Si2GeC (P3m1): steering its mean nearest-neighbour distance with the biaxial strain in the (0001) plane

We look for the biaxial strain in the (0001) plane that gives Si2GeC (P3m1) a mean nearest-neighbour distance of 2.0803 Å, within 0.0010 Å, using PBE calculations in VASP. The available runs cover -3, -1.5, 0, +1.5 and +3 % and nothing in between.

Starting from 0 %, the calculation gives 2.0630 Å. So far the result is too low, and stretching a crystal usually moves its atoms apart. That points the search toward +1.5 %, where the value becomes 2.0715 Å. A linear estimate from the last two results points to about +3.1 %. We run the nearest available setting, +3 %, and get 2.0808 Å. That meets the target: at +3 %, the value is 2.0808 Å, after three runs in all.

The following table collects each run described so far, from first to last.

| strain (%) | mean nearest-neighbour distance (Å) |
|---|---|
| 0 | 2.0630 |
| 1.5 | 2.0715 |
| 3 | 2.0808 |